We have 16 crystals that contain sodium and want one with a mean nearest-neighbour distance of 2.97 Å, give or take 0.05 Å. The mean nearest-neighbour distance is calculated with PBE, using VASP, for one crystal at a time.

The mean atomic mass of all candidates is known beforehand and is given in the table.

| candidate | structure | mean atomic mass (u) |
|---|---|---|
| Na4SiGeO6 | Cm | 24.1 |
| NaZnAs | P4/nmm | 54.4 |
| Na4VSbAs4 | I222 | 56.4 |
| NaBeAs | P6_3/mmc | 35.6 |
| Na2ZnSe2 | P2_1/c | 53.9 |
| NaNO3 | R32 | 17.0 |
| NaAuSe | Cmme | 99.6 |
| NaFeP2S7 | C2 | 33.2 |
| KNaH2S2 | Pm | 21.4 |
| Na2PdI6 | I4/mmm | 101.5 |
| Na6IBrO2 | P4/mmm | 37.7 |
| Na2H2SO | Pm | 16.0 |
| NaLiTa2O6 | P4/mmm | 48.8 |
| NaAlO2 | Fd-3m | 20.5 |
| RbNaTiF6 | F-43m | 30.0 |
| NaMo3O9 | P6/mmm | 35.0 |

Earlier results for crystals that contain sodium suggest a trend: a higher mean atomic mass usually comes with a larger mean nearest-neighbour distance. The choice of candidates follows this trend.

1. The search starts at NaAlO2, and the mean nearest-neighbour distance we obtain is 2.13 Å.
2. To bring the result up, we pick a crystal with a higher mean atomic mass, namely Na4VSbAs4 at 56.4 u. The calculation gives 2.66 Å.
3. The result is below the target, so the next candidate should have a higher mean atomic mass. We take NaAuSe, whose mean atomic mass is 99.6 u, and get 2.54 Å.
4. Here the rule of thumb fails: NaAuSe takes us further from the target. The mean atomic mass alone does not decide the result, but we continue. Since we are below the target, we move to a higher mean atomic mass. The candidate is Na2PdI6 (101.5 u), and it gives 2.98 Å.

This result agrees with 2.97 Å within the tolerance, and the search ends with this crystal after four runs.